This memo describes a search among 12 films that contain tellurium for a crystal whose ionisation energy is 5.91 eV, within 0.04 eV. Each candidate is calculated in turn with HSE06 in VASP. Before these calculations, the structures were relaxed with PBEsol.

Earlier calculations give the band gap of each candidate, as listed below.

| candidate | crystal structure | film | band gap (eV) |
|---|---|---|---|
| MgZn2Te3(100) | – | 11 Å, Te at the surface | 2.8 |
| TiPtSn2Te8(110) | – | 11 Å, Ti at the surface | 0.9 |
| Pb3TeSeS(100) | I4mm | 4.4 Å | 1.9 |
| GeSn2Te2S(11-20) | P3m1 | 8.4 Å | 1.0 |
| CdHg2Te3(010) | – | 14 Å, Te at the surface | 1.3 |
| KAgTe(100) | P4/nmm | 14.2 Å | 1.6 |
| Te5Se(100) | C2 | 11.8 Å | 1.1 |
| BaAl2Te4(100) | I422 | 16.9 Å | 2.4 |
| Ge4SnTe2S3(11-20) | R3m | 6.0 Å | 0.8 |
| ZnCd2Te3(11-20) | P3m1 | 9.0 Å | 2.4 |
| In2Te5(100) | I4/m | 12.0 Å | 1.7 |
| PbTe(110) | rock salt | 4.6 Å | 1.6 |

The selection is guided by a trend seen in earlier results for films that contain tellurium: a larger band gap mostly comes with a higher ionisation energy. The search begins with GeSn2Te2S(11-20). Its ionisation energy is 4.87 eV. Since the value is too low, the next choice is BaAl2Te4(100), with a larger band gap of 2.4 eV. The result is 5.86 eV. The result is below the target. We therefore move to a crystal with a larger band gap, namely MgZn2Te3(100) (2.8 eV), which gives 5.90 eV. This is the crystal the search was looking for.